### Finding a crystal with a set effective hole mass among single layers

The task was to find, among 8 single layers, one whose effective hole mass was 0.176 mₑ within 0.020 mₑ. Candidates were calculated one at a time with GLLB-SC in GPAW. Before these calculations, the crystal structures were relaxed with rev-vdW-DF2. The band gap of each candidate was known from earlier calculations:

```
candidate    band gap (eV)
In2BrCl               4.05
Mo2SeS3               2.29
FeTe2C2N2             1.81
BN                    7.88
Si3H                  1.51
BiIO                  3.08
Sn2BiSb3Te8           1.14
WS2                   2.53
```

Earlier results for single layers showed that those with a larger band gap mostly had a larger effective hole mass, and this guided the choice. The first candidate was In2BrCl, with an effective hole mass of 0.585 mₑ. Too high: the next choice was Sn2BiSb3Te8, whose band gap was smaller at 1.14 eV. The result was 0.185 mₑ. That matched the target of 0.176 mₑ, so the search stopped after two runs.